Which of these 16 crystals of three elements has a transverse speed of sound of 2.2 km/s, within 0.1 km/s? We'll check them one by one, using PET-OMAD-S in UPET.

Each candidate has a known volume per atom from earlier calculations. They are listed below.

```
candidate                 volume per atom (Å³)
InAlSb2 (I-42d)                           31.7
ZrHf3Ga2 (Fmm2)                           19.3
VMo3N4 (P-6m2)                             9.5
YScN2 (P3m1)                              15.1
Li2AlRh (F-43m)                           13.1
Al5Sb4As (Cm)                             27.8
HfSi2C3 (Cmc2_1)                          11.8
Ti2CuAu (P4mm)                            15.1
HfHg2Se4 (I-4)                            28.0
TiNbRu6 (P4/mmm)                          14.0
HfMoN2 (P-3m1)                            10.7
SrWO3 (cubic perovskite)                  12.5
In2PdPt (C2/m)                            17.8
TiNb2Al9 (C2/m)                           15.6
Zr5HfN6 (C2/m)                            11.7
KLaTe2 (R-3m)                             37.7
```

For crystals of three elements, a larger volume per atom mostly goes with a lower transverse speed of sound. That is what earlier results show. So it guides our choice.

1. Let's begin with HfSi2C3. We get 3.7 km/s.
2. Above target. Next is Al5Sb4As, whose volume per atom is larger, at 27.8 Å³. We get 2.7 km/s.
3. The straight line through the last two results hits the target near 35.8 Å³ in volume per atom. Of the crystals left, KLaTe2 is nearest, with 37.7 Å³. It comes out at 1.5 km/s.
4. Put a straight line through the last two results. It puts the target at a volume per atom of about 31.9 Å³. Of those left, InAlSb2 comes closest, at 31.7 Å³. It gives 2.2 km/s.

That matches 2.2 km/s. This is the one. It took four runs.